Finding the share of Ga replaced by Al for a target density in GaInSbAs (P3m1)

This search concerns GaInSbAs (P3m1) and its density. The target is 5.330 g/cm³, with a tolerance of 0.030 g/cm³. The setting to vary is the share of Ga replaced by Al, and the runs use PBEsol in VASP. The only settings that can be computed are 0, 33.3, 66.7 and 100 %.

We begin with a run at 100 %. This gives 4.932 g/cm³.

The first run was made at a setting at one end of the range, and its value was too low, so only settings on one side remain. The next run therefore uses 66.7 %, which gives 5.136 g/cm³.

Drawing a straight line through the last two results gives about 35 % for the target. The nearest setting available is 33.3 %. It yields 5.341 g/cm³.

The result falls inside the tolerance. The search is complete.